We look for the pressure that brings the mean nearest-neighbour distance of WSnO5 (Pm) to 1.8829 Å, allowing a deviation of 0.0010 Å. The runs are PBEsol calculations carried out in VASP 6.6.1. Here the available settings are 0, 5, 10 and 15 GPa, and results exist for no others.

A first calculation at 0 GPa yields 1.8977 Å. As the value we have is too high, we use the fact that pressure usually brings the atoms closer together to decide where to go next. This points to 10 GPa, for which the calculation gives 1.8851 Å. The direction was right, but the step was too small. Going on to 15 GPa yields 1.8794 Å. No available setting meets the tolerance. The settings 10 GPa and 15 GPa are neighbours and their results bracket 1.8829 Å, but both miss it by too much. The best we can offer is 10 GPa, which gives 1.8851 Å, while linear interpolation between the two places the target at roughly 11.9 GPa.